Among 13 films with (100) faces that contain oxygen, one with an ionisation energy of 6.24 eV, to within 0.10 eV, is sought. Each candidate is calculated in turn with PBEsol in GPAW. Below is the mean nearest-neighbour distance of each candidate, taken from earlier calculations.

| candidate | crystal structure | film | mean nearest-neighbour distance (Å) |
|---|---|---|---|
| LaNbSi2O8(100) | I-4m2 | 10.3 Å | 1.7362 |
| YClO(100) | P4/nmm | 5.8 Å | 2.3813 |
| Al2O3(100) | C2/m | 17.3 Å | 1.7976 |
| NaGeNO(100) | Pca2_1 | 11.2 Å | 1.8944 |
| AlIn2Cu3O6(100) | – | 14 Å, O at the surface | 1.8783 |
| BaZnSO(100) | Cmcm | 3.9 Å | 2.1451 |
| ScTaO4(100) | I-4m2 | 3.9 Å | 1.9318 |
| YNbO4(100) | P2_1 | 15.3 Å | 1.9877 |
| GeO2(100) | Pbcn | 8.7 Å | 1.8454 |
| CsCuO(100) | Cmcm | 11.8 Å | 2.1952 |
| SrCaTi2O6(100) | I-42m | 5.4 Å | 1.9479 |
| KLaTiO4(100) | P4/nmm | 7.6 Å | 2.0889 |
| HfO2(100) | P4_2/nmc | 5.3 Å | 2.0885 |

The choice among films with (100) faces that contain oxygen is guided by earlier results. Within films with (100) faces that contain oxygen, a larger mean nearest-neighbour distance mostly comes with a lower ionisation energy. The first candidate is ScTaO4(100), with an ionisation energy of 7.36 eV. With the value too high, the next candidate is HfO2(100), with a larger mean nearest-neighbour distance (2.0885 Å). It yields 4.64 eV. A straight line through the last two points suggests a mean nearest-neighbour distance of about 1.9963 Å, so YNbO4(100), with 1.9877 Å, is next. It gives 6.83 eV. Expected range for the mean nearest-neighbour distance: 1.9877 Å to 2.0885 Å, from the results so far and the search rule. Target: 6.24 eV. No untried candidate falls inside this range. Nearest computed value: 6.83 eV, for YNbO4(100).